# Using share of Zn replaced by Mg to steer ZnO (wurtzite) toward a chosen longitudinal speed of sound

This search concerns ZnO (wurtzite): which share of Zn replaced by Mg gives a longitudinal speed of sound of 6.24 km/s, within 0.09 km/s? Each run is a PBEsol calculation in VASP. Only the settings 0, 25, 50, 75 and 100 % are available, so the search is limited to these values.

The search opens with a run at 100 %, which gives 7.74 km/s. The value from the first run, made at the extreme setting, is too high. With only one direction left, we take 50 % next. The result is 6.66 km/s. The linear estimate from the last two runs puts the target near 31 %. We run at 25 %, the closest setting available, and get 6.24 km/s. That result is close enough to the target of 6.24 km/s, and we stop after three runs.

The table below lists all runs described above, in the order in which they were made.

```json
[
  {"share replaced (%)": 100, "longitudinal speed of sound (km/s)": 7.74},
  {"share replaced (%)": 50, "longitudinal speed of sound (km/s)": 6.66},
  {"share replaced (%)": 25, "longitudinal speed of sound (km/s)": 6.24}
]
```